Runs with HSE06 in VASP 6.6.1 are to find the strain along a shortest lattice vector under uniaxial stress at which the band gap of Ga2SeS (single layer) is 2.86 eV, within 0.01 eV. Before these runs, each structure was relaxed with PBE. The settings are limited to -1, 0, +1 and +2 %.

The first setting, 0 %, gives 2.96 eV.

Above target, direction unknown. Second run at +1 %: 2.86 eV. This is within tolerance, and the search ends after two runs.